## Finding the strain along [0001] under uniaxial stress that gives TaCr3Si4 (R3) a chosen volume per atom

At what strain along [0001] under uniaxial stress does the volume per atom of TaCr3Si4 (R3) reach 13.266 Å³, to within 0.010 Å³? We answer this with calculations using PET-OMat-S in UPET. Only the settings 0, +1, +2 and +3 % are open to calculation, and no values in between can be tried.

Starting at 0 %, we find 13.207 Å³. So far the value is too low. Physics gives a clear hint here: stretching a crystal usually gives it more volume. Following that hint, we move to +2 % and obtain 13.334 Å³. A linear estimate from the last two runs puts the target near +0.9 %. The nearest setting we can use is +1 %, and it gives 13.271 Å³. The search is finished, since this value is close enough to 13.266 Å³. It took three runs.

Here are all the runs from this section, arranged in the order in which they were performed.

```
strain (%),volume per atom (Å³)
0,13.207
2,13.334
1,13.271
```